This search looked for the pressure at which NiRuGe2 (P2_1) had a lattice parameter c of 4.6737 Å, within 0.0060 Å. All runs used MACE-MPA-0 in MACE. The available settings were 0, 4, 8 and 12 GPa, and no runs were made at other values.

We started at 8 GPa, which gave 4.6867 Å. The value at that point was too high. Since pressure usually shortens the lattice parameters, the next run used 12 GPa, which gave 4.6591 Å. Both 8 GPa and 12 GPa were run, and their results bracketed 4.6737 Å without either falling inside the tolerance. The nearer one was 8 GPa, which gave 4.6867 Å. Joining the two results by a straight line suggested that the target would be met at about 9.9 GPa.